# Target volume per atom of Rb2S (antifluorite): determination of the strain along [001] under uniaxial stress

Calculations with PET-MAD-S 1.6 in UPET determine the strain along [001] under uniaxial stress at which the volume per atom of Rb2S (antifluorite) comes to 39.306 Å³, within 0.020 Å³. Calculations are available only at 0, +0.75, +1.5 and +2.25 %.

The search begins at 0 %, giving 38.877 Å³.
With the value too low and given that stretching a crystal usually gives it more volume, the next run uses +0.75 %. It gives 39.016 Å³.
The last two runs, joined by a straight line, reach the target at about +2.31 %. The run at +2.25 %, the nearest setting, yields 39.303 Å³.
This meets the target within the tolerance, and no further runs are needed.

The runs are given below in the sequence in which they were performed.

```
strain (%)  volume per atom (Å³)
0                         38.877
0.75                      39.016
2.25                      39.303
```